At which biaxial strain in the (0001) plane does the effective hole mass of LaFeO3 (R-3c) reach 0.540 mₑ, within 0.007 mₑ? This is answered with PBE calculations in VASP 6.6.1. Runs are available only at -4.5, -3, -1.5 and 0 %.

The search begins at 0 %, with a result of 0.610 mₑ.

Run one sat at the edge of the available settings and came out too high. With one side left to search, -3 % is next. Result: 0.543 mₑ.

This meets the target of 0.540 mₑ within tolerance, so no further runs are needed.